Calculations with PET-OMAD-S in UPET, made one candidate at a time, are used to find which of 9 crystals of space group P4/nmm reaches a maximum zone-centre phonon frequency without LO shift of 681.1 cm⁻¹, within 20.0 cm⁻¹.

The table that follows sets out the volume per atom for each candidate, taken from earlier calculations.

```
candidate  volume per atom (Å³)
TiPbN2                     14.0
CaZn2Ga2                   18.4
PdWGe                      15.7
BaAl2                      28.0
BaZnAsF                    20.8
AlWN                       12.1
CaZnAsF                    16.9
LiBeSb                     17.4
SrZnAsF                    18.7
```

For crystals of space group P4/nmm, past results indicate that the volume per atom and the maximum zone-centre phonon frequency without LO shift tend to move in opposite directions. A larger volume per atom therefore points to a lower maximum zone-centre phonon frequency without LO shift, which informs the next choice.

First up is BaAl2: its maximum zone-centre phonon frequency without LO shift comes out at 279.6 cm⁻¹. Too low, so we turn to a smaller volume per atom, choosing CaZn2Ga2 (18.4 Å³), which gives 232.6 cm⁻¹. The result for CaZn2Ga2 is further from the target than before, against the rule of thumb, which means the volume per atom does not tell the whole story. The search goes on regardless. Since the value is below the target, a crystal with a smaller volume per atom comes next. AlWN, whose volume per atom is 12.1 Å³, yields 693.9 cm⁻¹. AlWN, at 693.9 cm⁻¹, meets the target, which brings the search to an end after three runs.